Which of 9 crystals of two elements reaches a density of states near the Fermi level of 0.35 states/eV per atom, within 0.01 states/eV per atom? Candidates are calculated one after another with TASK in VASP. The calculations used structures previously relaxed with PBEsol.

Known mean atomic mass for all candidates is listed below.

| candidate | structure | mean atomic mass (u) |
|---|---|---|
| Co3P4 | Immm | 42.96 |
| Mn3P4 | Immm | 41.24 |
| AlTe | rock salt | 77.29 |
| ZnTe | rock salt | 96.49 |
| HgTe | rock salt | 164.09 |
| GaTe | rock salt | 98.66 |
| FeTe | rock salt | 91.72 |
| CrMo | Cmmm | 73.97 |
| HgTe | NiAs type | 164.09 |

The choice is guided by earlier results for crystals of two elements: where the mean atomic mass is higher, the density of states near the Fermi level is mostly lower.

The first candidate is AlTe, with a density of states near the Fermi level of 0.40 states/eV per atom. The value is too high. ZnTe, whose mean atomic mass is higher at 96.49 u, gives 0.37 states/eV per atom. A straight-line estimate gives a mean atomic mass of about 109.29 u. Of the remaining candidates, GaTe at 98.66 u is nearest. Result: 0.35 states/eV per atom. The result lies within the tolerance, so the search stops at this crystal.